Looking through films with (010) faces for a given electron affinity

Our task is to find, among 8 films with (010) faces, a crystal with an electron affinity of 2.37 eV, within 0.09 eV. Each candidate gets its own PBEsol+D3(BJ) calculation in SIESTA. We don't relax the structures in these runs. That step uses PBE, a different method, and happens first. Earlier calculations tell us the band gap of all the candidates. Let us write them down.

```
candidate        crystal structure    film  band gap (eV)
GaIn2SbAs2(010)               Imm2  19.6 Å          0.267
GaIn3N4(010)                    Cm   3.5 Å          1.351
MgBe3O4(010)                    Cm   4.3 Å          3.795
Zn3HgS4(010)                    Cm   5.9 Å          2.410
Mg2ZnO3(010)                  Immm   8.5 Å          2.554
Al3GaAs3P(010)                  Cm   8.0 Å          1.152
Ga3Sb2As(010)                 Imm2   6.4 Å          0.206
SiGeO4(010)                   Cmmm  12.4 Å          1.943
```

For films with (010) faces, earlier results tell us something useful: when the band gap is larger, the electron affinity is mostly smaller. So we let the band gap steer the search.

1. First up is Ga3Sb2As(010). It comes out at 4.56 eV.
2. That is too high, so we pick a crystal with a larger band gap: Zn3HgS4(010), at 2.410 eV, which gives 3.53 eV.
3. Since we're above the target, we try MgBe3O4(010), with its larger band gap of 3.795 eV. It gives 2.05 eV.
4. That is too low, so we pick a crystal with a smaller band gap: Mg2ZnO3(010), at 2.554 eV, which gives 2.38 eV.

That is the one we want, so we stop the search after four runs.